Net spin moment per atom among films that contain nickel

The target is a net spin moment per atom of 1.12 μB, within 0.06 μB. The candidates are 13 films that contain nickel. They are calculated one after the other with LDA (VWN) in FLEUR. Structure relaxation was done separately, with PBEsol. Earlier calculations give the density of states near the Fermi level for each candidate. The values are listed below.

```
candidate,crystal structure,film,DOS within 0.2 eV of the Fermi level (states/eV per atom)
Fe7Ni2(111),–,"7 Å, Ni at the surface",1.313
MnFeNi2(001),–,"9 Å, Mn at the surface",1.166
CoNiPt2(110),Pmmm,8.6 Å,1.264
CoNi(110),P4/mmm,6.9 Å,1.412
Co3Ni(001),–,"14 Å, Ni at the surface",1.255
FeNi2Ru(001),–,"8 Å, Ru at the surface",1.440
Co3NiPd(001),–,"8 Å, Ni at the surface",1.403
NiPd(100),–,"13 Å, Pd at the surface",1.687
Ni3AuPd2(100),–,"13 Å, Au at the surface",1.526
NiPt2Ir(010),–,"8 Å, Ni at the surface",1.458
Co4Ni(001),Immm,18.3 Å,1.187
Ni2Ag3Pt3(111),–,"9 Å, Pt at the surface",1.248
FeNi2Pt(110),Pmmm,8.4 Å,1.154
```

For films that contain nickel, density of states near the Fermi level and net spin moment per atom mostly move in opposite directions in earlier results. A higher density of states near the Fermi level thus points to a smaller net spin moment per atom. This rule is limited to films that contain nickel. For the first candidate, FeNi2Ru(001), the net spin moment per atom is 1.01 μB. This is too low. The next candidate should have a lower density of states near the Fermi level. CoNi(110), at 1.412 states/eV per atom, gives 1.16 μB. The result matches the target within the tolerance. The search ends with this crystal after two runs.